The task is to find, among 10 crystals that contain gallium, one whose Fermi velocity is 5.343 ×10⁵ m/s within 0.400 ×10⁵ m/s. The Fermi velocity comes from PW91 calculations in SIESTA, run for one candidate at a time. The crystal structures were relaxed with PBEsol beforehand, and these calculations use those geometries.

The table below gives the known mean atomic mass of each candidate.

| candidate | structure | mean atomic mass (u) |
|---|---|---|
| Ga2RhRu | P4/mmm | 85.9 |
| GaIn2 | Fmmm | 99.8 |
| MnGaCo2 | Heusler | 60.6 |
| Ga2FePt | P4/mmm | 97.6 |
| GaNi3 | Cu3Au type | 61.5 |
| Ga2SbP | R-3m | 73.0 |
| GaCuO2 | P3m1 | 41.3 |
| CaGa | Cmcm | 54.9 |
| TaGa3 | I4/mmm | 97.5 |
| GaCu2 | I4/mmm | 65.6 |

In earlier results for crystals that contain gallium, the mean atomic mass and the Fermi velocity mostly rise together. A higher mean atomic mass therefore points to a higher Fermi velocity, and that guides the choice.

1. For Ga2RhRu, the first candidate, the result is 6.298 ×10⁵ m/s.
2. To bring the value down, the next candidate has a lower mean atomic mass: Ga2SbP (73.0 u). The result is 9.495 ×10⁵ m/s.
3. Ga2SbP broke the rule of thumb and moved the result away from the target, so more than the mean atomic mass is involved. The search continues. To bring the value down, the next candidate has a lower mean atomic mass: GaCuO2 (41.3 u). The result is 1.351 ×10⁵ m/s.
4. A linear estimate from the last two points places the target near a mean atomic mass of 56.8 u. The nearest candidate left is CaGa (54.9 u), which gives 5.432 ×10⁵ m/s.

The value is acceptably close to 5.343 ×10⁵ m/s, which makes this crystal the answer.